The question is which of 12 films that contain zirconium has an electron affinity within 0.200 eV of 2.799 eV. Calculations with PBE in SIESTA 5.4.2 are made for one candidate after another. Structural relaxation preceded these calculations and was done with PBEsol. Earlier calculations provide the band gap of the candidates. The following table summarises them.

```
candidate          crystal structure                    film  band gap (eV)
ZrS2(001)                     P2_1/c                   6.2 Å          1.230
BaLa2ZrO6(001)                P2_1/c                   9.0 Å          2.786
ZrO2(100)                     Pca2_1                  10.5 Å          3.525
BaZrS3(001)                     Pnma                   6.9 Å          1.610
ZrHfO4(001)                     P2_1                  10.4 Å          3.333
Zr3S2O4(100)                       –   8 Å, S at the surface          1.355
ZrSiC2(11-20)                    R3m                   9.9 Å          0.778
Zr3Sn3Te2S10(110)                  –  8 Å, Te at the surface          0.286
SrZrO3(001)                     Pnma                   5.8 Å          3.570
Zr3Sn3Se2S10(110)                  –  8 Å, Se at the surface          0.717
ZrSnS4(110)                        –   8 Å, S at the surface          0.892
ZrGeO4(001)                   I4_1/a                  10.5 Å          3.744
```

Earlier results for films that contain zirconium point to a relation between band gap and electron affinity. A larger band gap mostly comes with a smaller electron affinity. The search is guided by this relation.

ZrHfO4(001) is calculated first. The result is 1.022 eV.

A result that is too low calls for a smaller band gap. The candidate BaZrS3(001) has 1.610 eV. It yields 4.268 eV.

A straight line through the last two points indicates a band gap of about 2.390 eV, and BaLa2ZrO6(001), whose band gap of 2.786 eV is the nearest among the rest, returns 1.225 eV.

The search ended after three runs without a match. The results so far and the rule that guided the search place the wanted crystal at a band gap between 1.610 eV and 2.786 eV. None of the untried candidates has a band gap in that interval. The closest result was that of BaZrS3(001), at 4.268 eV.